**Search over thickness of a film with (010) faces for a target mean nearest-neighbour distance of PtGe2 (Pnnm)**

Calculations with SevenNet-0 in SevenNet were used to find the thickness of a film with (010) faces giving PtGe2 (Pnnm) a mean nearest-neighbour distance of 2.500 Å, within 0.002 Å. The set of settings was fixed in advance at 6.2, 9.3, 12.4 and 15.5 Å, so runs could be made at these values only.

The first run, at 12.4 Å, gave 2.511 Å.
The result exceeded the target, but a single run gave no direction. A second run at 9.3 Å gave 2.501 Å.
That met the target of 2.500 Å within the tolerance, so the search stopped.